This section follows a search for the biaxial strain in the (100) plane that brings the volume per atom of Cd4HgTe3Se2 (Imm2) to 31.50 Å³, with a tolerance of 0.04 Å³, based on Stillinger-Weber runs in LAMMPS. Runs are available at -1, -0.5, 0, +0.5 and +1 % and at no other settings, which means the setting in question can only be one of these.

The initial run is made at +1 % and gives 31.69 Å³.

It is known that stretching a crystal usually gives it more volume. With the current value too high, this pointed the search toward +0.5 %, and the run there gave 31.50 Å³. The result is within the tolerance of the target, which concludes the search.